### Screening crystals that contain calcium for a given formation energy

Which of the 10 crystals that contain calcium has a formation energy within 0.100 eV/atom of -1.712 eV/atom? I calculated the candidates in turn with PBEsol, using VASP 6.6.1. Below, the candidates are listed with their mean atomic mass, known in advance.

| candidate | structure | mean atomic mass (u) |
|---|---|---|
| CaTiO3 | Pnma | 27 |
| BaCaGe2O6 | P4/mmm | 42 |
| CaZn5Te6 | P-31m | 94 |
| CaAg3Pt2 | P6/mmm | 126 |
| CaPbSb4O12 | P-31m | 51 |
| CaZr2SnO6 | P4/mmm | 44 |
| CaY2Se4 | spinel | 76 |
| Ca2TaSnO6 | P4/mmm | 48 |
| CaNi2Ge2 | I4/mmm | 61 |
| CaPb2 | P6_3/mmc | 151 |

As a guide, earlier results for crystals that contain calcium suggest that a higher mean atomic mass usually goes with a higher formation energy, and candidates are chosen on that basis.

1. The calculation for BaCaGe2O6, the first candidate, gives -2.272 eV/atom.
2. The value is too low. Moving to a higher mean atomic mass, the next candidate was CaNi2Ge2, with 61 u, and it gave -0.589 eV/atom.
3. A linear estimate from the last two points places the target near a mean atomic mass of 48 u. The closest remaining candidate is Ca2TaSnO6, at 48 u, which yielded -2.478 eV/atom.
4. A linear estimate from the last two results points to a mean atomic mass near 53 u. The closest remaining candidate is CaPbSb4O12, at 51 u, which gives -1.761 eV/atom.

This crystal is accordingly the one that was being looked for, and no further candidates need to be examined.